Goal: find the biaxial strain in the (100) plane at which the strain normal to the plane of BiSbTe2S (Cm) reaches -1.9 %, within 0.2 %. Calculations with PET-OMat-S+D3(BJ) in UPET 0.3.1. We can compute at -1.6, -0.8, +0.8 and +1.6 %, and at no setting in between.

The starting run, at +0.8 %, yields -1.0 %. As a crystal that is stretched in a plane usually gets thinner across it, a value that is too high calls for a step toward +1.6 %. That run gives -2.0 %. This result is close enough to -1.9 %, and the search ends.